The aim here is to find the strain along [100] under uniaxial stress for which ThFe2Si2 (I4/mmm) has a density of 8.79 g/cm³, to within 0.01 g/cm³. Calculations were carried out with the unnamed code at the PBEsol level. Runs are available at -3.6, -2.4, -1.2 and 0 % and at no other settings.

A calculation at -3.6 % gives a value of 8.83 g/cm³. Given that stretching a crystal usually lowers its density, and that the value found so far is too high, the search continues at -1.2 %. The result there is 8.76 g/cm³. The last two values, joined by a straight line, point to about -2.2 %. Since -2.4 % is the closest available setting, it was used next and gives 8.79 g/cm³. As this falls within the tolerance, the search stops, having taken three runs in total.